The aim of this search is to identify, among 10 films with (110) faces that contain gold, one whose work function equals 4.32 eV to within 0.06 eV. Each candidate was calculated individually with SIESTA 5.4.2 at the PBE level. The following table lists, for each candidate, the mean nearest-neighbour distance established in earlier calculations.

| candidate | crystal structure | film | mean nearest-neighbour distance (Å) |
|---|---|---|---|
| Mg2AgAu(110) | – | 9 Å, Ag at the surface | 2.822 |
| InAuSn(110) | C2/m | 10.7 Å | 2.855 |
| Al4Cu2AgAu(110) | – | 8 Å, Au at the surface | 2.630 |
| LaScAu2(110) | – | 10 Å, Sc at the surface | 2.933 |
| Ni2AuSn(110) | Heusler | 8.8 Å | 2.648 |
| Mg2CuAu(110) | – | 9 Å, Cu at the surface | 2.765 |
| La2ZnAu(110) | P4/mmm | 8.0 Å | 3.173 |
| CrAu4(110) | I4/m | 9.2 Å | 2.821 |
| Zr4Zn2AuPd(110) | – | 10 Å, Au at the surface | 2.869 |
| MgAu(110) | CsCl type | 4.6 Å | 2.835 |

Earlier results for films with (110) faces that contain gold show that those with a larger mean nearest-neighbour distance mostly have a smaller work function, and this trend was used to guide the choice of candidates.

For Zr4Zn2AuPd(110), taken first, the result is 4.02 eV. Since the result is too low, a candidate with a smaller mean nearest-neighbour distance was selected, namely Mg2AgAu(110) (2.822 Å), which gives 3.77 eV. The calculation for Mg2AgAu(110) runs counter to the rule of thumb, indicating that factors other than the mean nearest-neighbour distance also play a role. Since the result is too low, a candidate with a smaller mean nearest-neighbour distance was selected, namely Mg2CuAu(110) (2.765 Å), which gives 3.50 eV. That Mg2CuAu(110) lies further from the target than expected shows that the mean nearest-neighbour distance is not all that matters. Since the result is too low, a candidate with a smaller mean nearest-neighbour distance was selected, namely Al4Cu2AgAu(110) (2.630 Å), which gives 4.30 eV. This crystal meets the requirement, and no further candidates were examined.